**Searching crystals of three elements for a wanted mean nearest-neighbour distance**

Out of 11 crystals of three elements, which one has a mean nearest-neighbour distance of 2.056 Å (within 0.040 Å)? To find out, we calculated the mean nearest-neighbour distance for the candidates one after the other, using vdW-DF-cx in SIESTA. For every candidate the mean atomic mass is already known, and we list it here.

```
candidate,mean atomic mass (u)
CaZnTe2 (R-3m),90.16
LuAlO3 (I4/mcm),49.99
In2AsN (R3m),79.64
MgZnSe2 (P3m1),61.91
ZrHfN2 (C2/m),74.43
Bi2Te2Se (R-3m),150.43
CaY2Te4 (P2/m),104.04
ZnCdO2 (P3m1),52.45
Ag3AsS3 (R3c),70.67
RuPbS4 (Cmmm),72.75
CuGeO2 (P4/nmm),42.04
```

Among crystals of three elements, earlier results show that a larger mean nearest-neighbour distance is mostly found where the mean atomic mass is higher. This guided our choice.

For In2AsN, our first candidate, we get a mean nearest-neighbour distance of 2.315 Å. The value is above the target, so we picked ZnCdO2, which has a lower mean atomic mass (52.45 u). Its result is 2.034 Å. That is close enough, so this is the one.